It is asked at which pressure the lattice parameter a of GaAlN2 (P3m1) reaches 3.0921 Å, within 0.0030 Å. The question is answered by calculations with PBEsol in VASP 6.6.1. The settings open to calculation are restricted to 0, 3, 6, 9 and 12 GPa.

The first run, at 0 GPa, gives 3.1461 Å. The value obtained so far is too high. Since pressure usually shortens the lattice parameters, the next run is made at 6 GPa, which gives 3.1165 Å. A linear estimate from the last two runs places the target at about 10.9 GPa. The run is therefore made at 12 GPa, the nearest available setting, and yields 3.0903 Å. This value lies within the tolerance of the target, so the search is concluded after three runs.